We have 14 crystals of space group P2_1/c and want one whose density is 4.730 g/cm³, give or take 0.200 g/cm³. We calculate the density for one candidate after another with PBEsol in VASP. The table gives the mean atomic mass of each candidate, which we know from the start:

```json
[
  {"candidate": "CoAgTe4", "mean atomic mass (u)": 112.9},
  {"candidate": "PbPTe3", "mean atomic mass (u)": 124.2},
  {"candidate": "RhBi2", "mean atomic mass (u)": 173.6},
  {"candidate": "NbGaO4", "mean atomic mass (u)": 37.8},
  {"candidate": "K2SnBr6", "mean atomic mass (u)": 75.1},
  {"candidate": "TiSe2O6", "mean atomic mass (u)": 33.5},
  {"candidate": "K2Cd2O3", "mean atomic mass (u)": 50.1},
  {"candidate": "Pd2SiGe", "mean atomic mass (u)": 78.4},
  {"candidate": "SnSiO4", "mean atomic mass (u)": 35.1},
  {"candidate": "PtI2", "mean atomic mass (u)": 149.6},
  {"candidate": "Ag2Te", "mean atomic mass (u)": 114.4},
  {"candidate": "CoSb2", "mean atomic mass (u)": 100.8},
  {"candidate": "LaCuS2", "mean atomic mass (u)": 66.6},
  {"candidate": "CsSb", "mean atomic mass (u)": 127.3}
]
```

If we look at earlier results for crystals of space group P2_1/c, a higher mean atomic mass mostly comes with a higher density. We choose the next candidate with that in mind.

Our first calculation, for CoAgTe4, gives a density of 8.101 g/cm³.

That lands too high. We choose K2Cd2O3, which has a lower mean atomic mass of 50.1 u, and get 4.594 g/cm³.

That matches what we want, so this crystal is our answer.